Here the task is to pick, out of 10 crystals of space group R3m, one whose minimum direct gap is 1.424 eV, within 0.070 eV. Each candidate is run separately with optB88-vdW in CP2K 2026.2. For the structures themselves, a prior relaxation with PBEsol was used.

The mean atomic mass is already known for every candidate, as listed below.

```
candidate   mean atomic mass (u)
AlGa4As3P2                 59.26
YScGa2N4                   41.17
YGa2InN4                   49.90
Sc3AlInN5                  34.67
GeSiC2                     31.18
YAlGa2N4                   38.92
Ga5As4P                    67.93
MgZnS2                     38.45
Al2GaInBP5                 40.42
Ti2Pt2SiGe                 97.77
```

Earlier results for crystals of space group R3m show that those with a higher mean atomic mass mostly have a smaller minimum direct gap, which helps guide the choice.

For YScGa2N4, the first candidate, the calculation gives 1.092 eV. To bring the value up, Sc3AlInN5 is next, as its mean atomic mass is lower (34.67 u). The result is 1.378 eV. So Sc3AlInN5 does it, giving 1.378 eV, after two runs.